To find the strain along [0001] under uniaxial stress at which LiC6 (P6/mmm) attains a volume per atom of 8.470 Å³, within 0.010 Å³, we performed a series of r2SCAN calculations with VASP. Since runs are possible only at -1.6, -0.8, 0, +0.8 and +1.6 %, the answer is restricted to these values.

The search started from +1.6 %, which gives a value of 8.533 Å³. It is known that stretching a crystal usually gives it more volume. As the current result was too high, this pointed to +0.8 % as the next setting, and the run there gave 8.466 Å³. This value lies within the tolerance, so the search was complete after two runs. If one interpolates between the runs, the target of exactly 8.470 Å³ is reached near +0.848 %.